**Searching crystals that contain zinc for a target effective electron mass**

We search 11 crystals that contain zinc for an effective electron mass of 0.09 mₑ within 0.01 mₑ, computing one candidate at a time with PBEsol in Quantum ESPRESSO.

We start from known values. The next table gives the band gap of each candidate from earlier work.

```
candidate   structure  band gap (eV)
Mg3ZnO4         Pm-3m           2.25
MgZnCd2Se4       Amm2           0.95
Mg2Zn5CdO8         P1           1.02
HfZn2SnO6          R3           2.65
Zn2SiO4         I-42d           2.74
VZn3N3       P6_3/mmc           0.46
Zn5PbSe4S2         Cm           0.83
Zn4Te3Se         Pmm2           1.00
ZnS            P6_3mc           2.12
VZn2AsO7         C2/m           2.49
Zn3SeS2         I-4m2           1.70
```

For crystals that contain zinc, previous calculations show that band gap and effective electron mass mostly rise together. A larger band gap thus points to a larger effective electron mass, and we choose accordingly.

The search begins with Mg2Zn5CdO8. The calculation yields an effective electron mass of 0.19 mₑ. That is too high, so the next candidate has a smaller band gap: MgZnCd2Se4, with 0.95 eV. It gives 0.09 mₑ. That matches the target of 0.09 mₑ, and the search ends after two runs.